Goal: among 16 crystals of three elements, a crystal with an effective hole mass of 0.304 mₑ (within 0.030 mₑ). Each candidate was run singly with WC in GPAW.

Known from previous calculations, the band gap of the candidates was as follows.

| candidate | band gap (eV) |
|---|---|
| GaAlSb2 (R3m) | 0.31 |
| MgCd2S3 (P3m1) | 1.47 |
| ZnSnP2 (I-42d) | 0.78 |
| GaBN2 (R3m) | 2.65 |
| LuScO3 (P3m1) | 3.58 |
| Al4AsP3 (Amm2) | 1.20 |
| SrAsH (R3m) | 0.47 |
| Sr3SeO2 (P-3m1) | 1.54 |
| Al3AsP2 (I-4m2) | 1.36 |
| SrAg2Se2 (P-3m1) | 0.39 |
| Al2CO (I-42d) | 1.81 |
| Al3SbAs2 (P3m1) | 0.69 |
| AlInS3 (R3c) | 1.56 |
| YGaN2 (R-3m) | 1.49 |
| LuGaO3 (R-3c) | 3.47 |
| Ga5As4P (I-4) | 0.58 |

The next candidate was chosen using earlier results for crystals of three elements, in which a larger band gap mostly came with a larger effective hole mass.

The first crystal calculated was Sr3SeO2, with a result of 0.595 mₑ.

The last result was above the target. Next was Al3SbAs2, chosen for its smaller band gap of 0.69 eV, and it gave 0.227 mₑ.

Linear estimate from the last two results: target at a band gap of about 0.87 eV. Closest remaining candidate was ZnSnP2 (0.78 eV). Result: 0.141 mₑ.

The result for ZnSnP2 moved away from the target, against the rule of thumb, so the band gap was not all that counted. The search went on. Since the value was too low, the next candidate needed a larger band gap. Al4AsP3, at 1.20 eV, was run and gave 0.303 mₑ.

That matched the target of 0.304 mₑ within the tolerance, and the search among crystals stopped here.